### Searching crystals of three elements for a chosen mean nearest-neighbour distance

Here are 10 crystals of three elements. We want one whose mean nearest-neighbour distance comes to 2.476 Å, within 0.030 Å. Candidates are calculated one after another with PET-OMat-S in UPET.

Before any calculation, the mean atomic mass of every candidate is at hand:

| candidate | structure | mean atomic mass (u) |
|---|---|---|
| Na2Cd3Te4 | P-43m | 99.29 |
| AlGa2Sb3 | P6_3mc | 88.62 |
| AlInAs2 | P3m1 | 72.91 |
| ErAg4Re | F-43m | 130.83 |
| AlGaO3 | R-3c | 28.94 |
| Al4RuOs | Pmc2_1 | 66.54 |
| Cr3FeC4 | Pmmm | 32.48 |
| Si2GeC | Pmn2_1 | 35.20 |
| Hf4Co4Ge7 | I4/mmm | 97.21 |
| Co2Ni2Ag | R-3m | 68.62 |

Earlier results for crystals of three elements show a pattern. Those with a higher mean atomic mass mostly have a larger mean nearest-neighbour distance. That helps steer the search.

1. The search opens with ErAg4Re. Its mean nearest-neighbour distance is 2.868 Å.
2. This is above the target. A candidate with a lower mean atomic mass should help, and Hf4Co4Ge7 has one, at 97.21 u. Its result is 2.532 Å.
3. Following a straight line through the last two points leads to a mean atomic mass of about 91.61 u. Among the remaining crystals, AlGa2Sb3 is closest, at 88.62 u. It yields 2.691 Å.
4. Against expectation, the result for AlGa2Sb3 drifts away from the target. So the mean atomic mass is only part of the picture. The search carries on. Since the value is too high, we choose Co2Ni2Ag, whose mean atomic mass is lower at 68.62 u. Its result is 2.471 Å.

That makes this crystal the answer. It took four runs to find it.